Which strain along [0001] under uniaxial stress brings the mean nearest-neighbour distance of Al4Ga4AsP7 (P3m1) to 2.3621 Å within 0.0004 Å? PET-OMAD-S runs in UPET 0.3.1 decide it. Only -1, -0.5, 0, +0.5 and +1 % are available as settings.

Run 1, at +1 %, gives 2.3706 Å.

Stretching a crystal usually moves its atoms apart. With the value too high, this points to +0.5 %, which gives 2.3688 Å.

By a linear estimate the target lies at about -1.36 %. Next run at -1 %, the nearest setting: 2.3620 Å.

That meets the target of 2.3621 Å within tolerance after three runs. Search complete.